Target mean nearest-neighbour distance of GaN (wurtzite): search over biaxial strain in the (0001) plane

For GaN (wurtzite), the biaxial strain in the (0001) plane is to be found at which the mean nearest-neighbour distance equals 1.937 Å to within 0.001 Å. The question is answered by calculations with PET-MAD-S 1.6, using UPET. No settings other than -2.25, -1.5, -0.75 and 0 % were considered in the calculations.

A first run is made at 0 %. It gives 1.945 Å. The next run used −0.75 %, which gave 1.937 Å. This setting was chosen on the side indicated by physics, since stretching a crystal usually moves its atoms apart and the preceding value was too high. The target 1.937 Å is thereby reached within the tolerance, and no further runs were made.